Selecting a crystal by Young's modulus among crystals that contain aluminium

Of 11 crystals that contain aluminium, one with a Young's modulus of 196.75 GPa, within 6.00 GPa, is sought. Each candidate is calculated in turn with rigid-ion Morse in LAMMPS. For each candidate, the volume per atom is already available from earlier calculations:

```
candidate       structure  volume per atom (Å³)
Al4SnO8              C2/m                  10.2
Al2O3                R-3c                   8.3
AlCuSn2O6              R3                  10.4
MgSc2ZnAl2O8         Imm2                  10.7
Sc3AlO6                R3                  10.9
MgAl2O4              Imma                   9.1
Li2Al2Si3GeO12         P1                  10.0
ZrTiAl4O10           Amm2                  10.7
ZnAl2O4            spinel                   9.3
Mg4ScAlO7        P6_3/mmc                  11.4
Sr2Ca2Al6O13         Fmm2                  15.3
```

The choice is guided by earlier results for crystals that contain aluminium, in which those with a larger volume per atom mostly have a lower Young's modulus.

First candidate: MgAl2O4, with a Young's modulus of 278.83 GPa. The result exceeds the target. Next: Sc3AlO6, whose volume per atom is larger (10.9 Å³). Result: 268.11 GPa. Above the target, so the choice moves to a larger volume per atom. Mg4ScAlO7 (11.4 Å³) gives 131.53 GPa. Result: no crystal found. From the results so far and the rule that guided the search, the wanted crystal should have a volume per atom between 10.9 Å³ and 11.4 Å³. No untried candidate lies in this interval. Closest result: Mg4ScAlO7, with 131.53 GPa.